Picking one of the crystals of two elements by its elastic constant C33

Our goal is a crystal with an elastic constant C33 of 346.2 GPa, within 10.0 GPa, among 12 crystals of two elements. With PET-OMat-S in UPET 0.3.1, we calculate one candidate at a time until we find one. From earlier calculations we know the mean nearest-neighbour distance of each candidate, and these values are collected in the table that follows.

| candidate | mean nearest-neighbour distance (Å) |
|---|---|
| MnCd2 (P4/mmm) | 2.80 |
| Cu3Se2 (P4mm) | 2.45 |
| Mn3Pd (P-6m2) | 2.49 |
| Co9Mo (P-6m2) | 2.47 |
| HfO2 (P4_2/nmc) | 2.06 |
| Al5Mo (R32) | 2.72 |
| ZrO2 (P4_2/mnm) | 2.12 |
| CoCu4 (R-3m) | 2.53 |
| NbB2 (P6/mmm) | 2.02 |
| InNi4 (P-6m2) | 2.52 |
| ZrTe (NiAs type) | 2.94 |
| NiPd (P3m1) | 2.56 |

Since earlier results for crystals of two elements show that those with a larger mean nearest-neighbour distance mostly have a lower elastic constant C33, we let the mean nearest-neighbour distance guide our choice. We begin the search with NiPd, obtaining an elastic constant C33 of 307.1 GPa. Because the value is below the target, we look for a smaller mean nearest-neighbour distance and take Co9Mo (2.47 Å). Its result is 344.3 GPa. This crystal is therefore the one we were looking for, and the search ends here.